At what thickness of a film with (11-20) faces does BN (wurtzite) get a minimum direct gap of 5.7 eV, within 0.1 eV? Calculations with HSE06@PBE in GPAW answer that. Structures came from an earlier relaxation with PBE. As for the grid, it covers 3.8, 5.1, 6.4 and 7.7 Å and nothing in between, since no other settings could be run.

A first run at 6.4 Å yields 5.5 eV. The result falls short, but one point can't tell which way to move. At 3.8 Å, the second run gives 4.2 eV. That step went the wrong way, so the next run is at 7.7 Å, on the other side. It gives 5.7 eV. Close enough: the result is within tolerance, and three runs were needed in total.